Here is a search problem. Which of these 11 crystals of space group P2_1 has a minimum direct gap of 0.8 eV to within 0.1 eV? We answer it with VASP 6.6.1 at the LDA level, one candidate after another. Here is the mean nearest-neighbour distance of each candidate, taken from earlier calculations.

```
candidate  mean nearest-neighbour distance (Å)
SiGe                                    2.4018
AlGaInN3                                1.9311
ZrTiO4                                  1.9770
TiSiN2O                                 1.7044
SiGeN2O                                 1.6896
Zn2SiGeN4                               1.8300
ZrHfO4                                  2.0630
ZrGeO4                                  1.8941
SiGeO4                                  1.6582
Mg2SiGeN4                               1.8413
Zr2TeSO2                                2.2827
```

For crystals of space group P2_1, earlier results show the mean nearest-neighbour distance and the minimum direct gap mostly moving in opposite directions, so a larger mean nearest-neighbour distance suggests a smaller minimum direct gap. That guides our choice. Starting with Mg2SiGeN4, we get 3.8 eV. Too high a result points to a larger mean nearest-neighbour distance, and SiGe, at 2.4018 Å, is calculated next, yielding 0.8 eV. So this crystal is the one we were looking for.